### Finding the biaxial strain in the (001) plane that gives Na6AsPSe4S4 (P1) the wanted volume per atom

Using PBEsol in VASP, we look for the biaxial strain in the (001) plane at which the volume per atom of Na6AsPSe4S4 (P1) equals 22.34 Å³ to within 0.03 Å³. Keep in mind that calculations are available only at -1, -0.5, 0, +0.5 and +1 %, so the answer has to be one of these settings.

The first run, at 0 %, gives 22.58 Å³.

So far the result is too high. Recall that stretching a crystal usually gives it more volume. Following that, we try -1 % next and obtain 22.32 Å³. The result lies within the tolerance, and we are done.